Among 13 crystals that contain cobalt, we look for one with a formation energy of -1.690 eV/atom ± 0.030 eV/atom. Candidates are calculated one by one with LDA in CP2K 2026.2.

The candidates and their known mean atomic masses:

| candidate | structure | mean atomic mass (u) |
|---|---|---|
| FeCoSb4 | Fdd2 | 100.30 |
| MgCo2O4 | Cmcm | 29.45 |
| Co3Ni3Sn4Te3S | Cm | 88.76 |
| Al2Co | CdI2 type | 37.63 |
| CoNiSi2P2 | R3m | 39.29 |
| Co3Pb2 | R-3m | 118.24 |
| AlCo2Ge2 | P-3m1 | 58.02 |
| Co2BiP | P-6m2 | 89.45 |
| CoMoSe2S2 | Cm | 62.82 |
| VCo2Si2 | I4/mmm | 45.00 |
| Fe2Co3Ni3 | P-4m2 | 58.07 |
| CoCuP4 | P-1 | 41.06 |
| Al7Co2Ni5 | P2/m | 42.87 |

In earlier results on crystals that contain cobalt, the formation energy was mostly higher for those with a higher mean atomic mass. This trend guides the choice.

For Fe2Co3Ni3, the first candidate, the calculated formation energy is -0.027 eV/atom.

To bring the value down, the next choice has a lower mean atomic mass: MgCo2O4, with 29.45 u, giving -1.679 eV/atom.

The result meets the target, so this crystal ends the search.